Using PBE in GPAW, we search for the biaxial strain in the (10-10) plane that gives Lu3CuTe2S3 (P-62m) a mean nearest-neighbour distance of 2.4754 Å, within 0.0010 Å. Calculations were possible only at -3, -1.5, 0, +1.5 and +3 %.

At 0 %, the first calculation gives 2.4828 Å. The value so far is too high. Since stretching a crystal usually moves its atoms apart, the next setting should lie on the side that corrects this, so we try −1.5 %, which gives 2.4752 Å. Since the result now agrees with the target within the tolerance, no further runs are needed. To hit 2.4754 Å exactly, interpolation between the runs suggests about −1.46 %.